For Al6GaN7 (R3m), the biaxial strain in the (0001) plane is sought that gives a strain normal to the plane of 0.205 %, with a tolerance of 0.040 %. All runs use SevenNet-l3i5+D3(BJ) in SevenNet. No setting other than -1, -0.5, +0.5 and +1 % can be used in the runs.

Run 1, at −1 %, gives 0.438 %. At this stage the result is too high, and a crystal that is stretched in a plane usually gets thinner across it. Setting +0.5 % is therefore run next. It gives −0.217 %. Estimate (straight line through the last two runs): about −0.47 %. Next run at −0.5 %, nearest available. Result: 0.219 %. This is within the tolerance, and the search ends.